Strain along [100] under uniaxial stress needed for a given density in VWN2 (Imm2)

This entry records a search for the strain along [100] under uniaxial stress at which VWN2 (Imm2) attains a density of 11.788 g/cm³ to within 0.010 g/cm³, using r2SCAN in VASP 6.6.1. Calculations for this entry are available only at -3, -2, -1 and 0 %.

A first calculation at 0 % returns 11.579 g/cm³. Given that stretching a crystal usually lowers its density, a result that is too low calls for a move toward -2 %. The run there gives 11.721 g/cm³. By a linear estimate from the last two runs, the target should lie near -2.9 %. Using the closest available setting, -3 %, gives 11.793 g/cm³. The result lies within the allowed deviation from the target, so the search ends after three runs.